## Looking through crystals that contain cadmium to match a required density

This search looked for a crystal among 14 crystals that contain cadmium with a density of 6.9 g/cm³, within 0.1 g/cm³. The density was computed one candidate at a time, with vdW-DF-cx in SIESTA 5.4.2. The known mean atomic mass of the candidates is listed in the next table.

```
candidate,structure,mean atomic mass (u)
Sr2InCdHg4,R-3m,150.60
Cd4IN6Cl,C2,58.00
LiCdBi,half-Heusler,109.44
CdHg4Te5,I-4m2,155.28
Mg2ZnCdO4,P3m1,36.30
Zn3Cd3Te2Se2S2,Pm,84.22
Cd2Ge2AsP3,C2,67.24
RbCdHCO3,P-6m2,36.98
Ca3CdF8,Pm-3m,32.05
Cd2SeS,P-4m2,83.96
CdS,wurtzite,72.23
Mg3Cd2O5,I4/mmm,37.77
ZnAl4CdO8,F-43m,29.55
Cd2TeS,P3m1,96.12
```

Since earlier results for crystals that contain cadmium mostly paired a higher mean atomic mass with a higher density, this was used to decide which candidate to try.

1. First, Cd4IN6Cl was calculated, giving a density of 6.7 g/cm³.
2. Because the result was too low, the search turned to a higher mean atomic mass. Cd2Ge2AsP3, with a mean atomic mass of 67.24 u, gave 4.8 g/cm³.
3. For Cd2Ge2AsP3, the result went the wrong way, against the rule of thumb. The mean atomic mass was therefore not the whole story, and the search continued. Since the result was below the target, I moved to a higher mean atomic mass and took LiCdBi (109.44 u). This gave 6.9 g/cm³.

This was the crystal that was being looked for, so the search ended.